## Which of the crystals of space group I4/mmm that contain germanium has the wanted heat capacity at 300 K

Problem: which of 9 crystals of space group I4/mmm that contain germanium has a heat capacity at 300 K of 25.16 J/(K·mol of atoms), within 0.06 J/(K·mol of atoms)? The heat capacity at 300 K is calculated with PET-OMAD-S in UPET 0.3.1, one candidate at a time. For each candidate, earlier calculations provide the mean nearest-neighbour distance:

| candidate | mean nearest-neighbour distance (Å) |
|---|---|
| CaPd2Ge2 | 2.64 |
| CaRh2Ge2 | 2.58 |
| SrAg2Ge2 | 2.71 |
| YRu2Ge2 | 2.57 |
| SrCd2Ge2 | 2.80 |
| CaCo2Ge2 | 2.46 |
| CaNi2Ge2 | 2.49 |
| MoGe2 | 2.67 |
| CaRu2Ge2 | 2.58 |

Among crystals of space group I4/mmm that contain germanium, a larger mean nearest-neighbour distance has mostly gone with a higher heat capacity at 300 K in earlier results, so the search uses this as a guide.

The search begins with YRu2Ge2, which gives 23.55 J/(K·mol of atoms). The result lies below the target, so SrCd2Ge2, whose mean nearest-neighbour distance is larger at 2.80 Å, is tried. It gives 25.15 J/(K·mol of atoms). This is the crystal that was looked for, so the search ends here.